## Finding the biaxial strain in the (001) plane that gives WMoO6 (Amm2) the wanted minimum direct gap

At which biaxial strain in the (001) plane does the minimum direct gap of WMoO6 (Amm2) reach 1.700 eV, within 0.020 eV? We answer this with PBE calculations in Quantum ESPRESSO. We pick the answer from -2, -1, 0, +1 and +2 %, because those are the only settings we can run.

We begin with 0 %, which gives 1.596 eV. The value is too low. With only one run we cannot tell the direction, so a second run at -2 % follows and gives 1.813 eV. From the last two runs, a linear estimate gives about -1.0 %. The nearest setting we can use is -1 %, and it gives 1.700 eV. That hits the target. The search ends at -1 % with 1.700 eV, after three runs.

For reference, the next table shows each run from this page in the order in which it was made.

<table>
<tr><th>strain (%)</th><th>minimum direct gap (eV)</th></tr>
<tr><td>0</td><td>1.596</td></tr>
<tr><td>-2</td><td>1.813</td></tr>
<tr><td>-1</td><td>1.700</td></tr>
</table>